Out of 13 crystals of space group R3m, one with a longitudinal speed of sound of 3.71 km/s is wanted, within 0.20 km/s. The longitudinal speed of sound of each candidate is calculated separately, with PET-OMAD-S in UPET 0.3.1.

For each candidate, the mean atomic mass is already known and is given in the following table.

```
candidate,mean atomic mass (u)
Al3In2As2P3,55.3
Tl3BiSe3,151.3
AlB3As2P2,33.9
NbAg3Te3S,103.9
HfVWC2,87.5
Hg5Te2Se2S,144.8
Hf2Ti2C3N,62.8
AlInP2,50.9
Al2Ga5Bi3As4,94.9
Zn7CdTe8,99.4
SiSn2Pb,118.2
ZrSiC2,35.8
MgZnSeS,50.2
```

Since earlier results for crystals of space group R3m mostly pair a higher mean atomic mass with a lower longitudinal speed of sound, the mean atomic mass of each candidate serves as a guide to its longitudinal speed of sound. The first candidate is ZrSiC2, and its longitudinal speed of sound comes out at 7.19 km/s. This is too high, so the next candidate has a higher mean atomic mass: SiSn2Pb, whose mean atomic mass is 118.2 u. It gives 3.31 km/s. From the last two results, a straight line reaches the target at a mean atomic mass of roughly 109.7 u. The remaining candidate closest to this is NbAg3Te3S, at 103.9 u, and it gives 2.68 km/s. Against expectation, NbAg3Te3S lies further from the target. The mean atomic mass alone does not decide the outcome, so the search goes on. Since the value is too low, the next choice is Al2Ga5Bi3As4, with a lower mean atomic mass of 94.9 u. The result is 3.72 km/s. This crystal meets the requirement, and the search ends here.